The question is which biaxial strain in the (001) plane gives ZrTiPb2O6 (I4mm) a density of 7.88 g/cm³, to within 0.01 g/cm³, and it is answered by r2SCAN calculations in GPAW 26.7.0. Here the available settings are -2.4, -1.6, -0.8 and 0 %, and results exist for no others.

The search opens with a run at 0 %, which gives 7.94 g/cm³.

We started at one end of the available settings, and the value there is too high. Only the settings on the opposite side can help, so the next run uses -1.6 % and yields 7.88 g/cm³. With this result inside the tolerance, the search is finished.